**Finding the biaxial strain in the (001) plane that gives AlIn3Sb3N (Pmm2) the wanted strain normal to the plane**

Using PET-OMat-S in UPET, we search for the biaxial strain in the (001) plane that gives AlIn3Sb3N (Pmm2) a strain normal to the plane of 0.62 %, within 0.10 %. The settings available for the runs were -1, -0.5, +0.5 and +1 %, and no others.

Starting with +1 %, we get -1.22 %. The value so far is too low. Since a crystal that is stretched in a plane usually gets thinner across it, the next setting should lie on the side that corrects this, so we try -0.5 %, which gives 0.63 %. That is close enough to the target of 0.62 %, and the search stops after two runs.